## Which of the films that contain gallium has the band gap we want

Goal: find, among 14 films that contain gallium, a crystal with a band gap of 2.32 eV, within 0.09 eV. We run PBE in Quantum ESPRESSO on one candidate at a time. Earlier calculations give us the mean nearest-neighbour distance for each candidate, listed here:

| candidate | crystal structure | film | mean nearest-neighbour distance (Å) |
|---|---|---|---|
| K3GaP2(110) | C2/c | 7.3 Å | 2.6959 |
| Ga5AsP4(010) | Cm | 5.9 Å | 2.3755 |
| GaNi2Bi(100) | Pmn2_1 | 8.1 Å | 2.4886 |
| YGa2(11-20) | – | 13 Å, Ga at the surface | 2.7133 |
| AlGa3O6(100) | – | 12 Å, Al at the surface | 1.8753 |
| GaBiO3(001) | C2/m | 6.9 Å | 2.0538 |
| Hf2Ga(101) | I4/mcm | 10.4 Å | 2.7708 |
| Ga2O3(100) | C2/m | 12.1 Å | 1.8866 |
| AlGa2N3(11-20) | P3m1 | 9.5 Å | 1.8921 |
| Al3GaIn2N6(10-10) | P31m | 4.9 Å | 1.9006 |
| GaCuO2(11-20) | P6_3/mmc | 7.6 Å | 1.8778 |
| Ga4InAs5(11-20) | R3m | 4.1 Å | 2.4543 |
| GaP(0001) | R-3m | 12.9 Å | 2.3430 |
| AlGaO3(11-20) | R3c | 7.4 Å | 1.8582 |

Here's a helpful pattern: among films that contain gallium, the mean nearest-neighbour distance and the band gap tend to move in opposite directions. A larger mean nearest-neighbour distance mostly means a smaller band gap. The first candidate is Ga5AsP4(010), which gives 0.48 eV. This is too low. A crystal with a smaller mean nearest-neighbour distance is next. This is AlGa3O6(100), with a mean nearest-neighbour distance of 1.8753 Å. It gives 2.38 eV. This crystal fits, and the search ends after two runs.